## Worked example: finding the pressure at which ZrHf (Cmmm) reaches a chosen Fermi velocity

Let us find the pressure at which ZrHf (Cmmm) reaches a Fermi velocity of 3.49 ×10⁵ m/s, to within 0.01 ×10⁵ m/s. We try settings one at a time, calculating each with VASP 6.6.1 at the RPBE level. The available settings are limited to 0, 1.5, 3 and 4.5 GPa.

As a starting point we take 0 GPa, which gives 3.42 ×10⁵ m/s. We began at one end of the range and got a value below the target. The search can only continue in one direction now. Trying 1.5 GPa gives 3.49 ×10⁵ m/s. That is within the tolerance of the target, so no further runs are needed.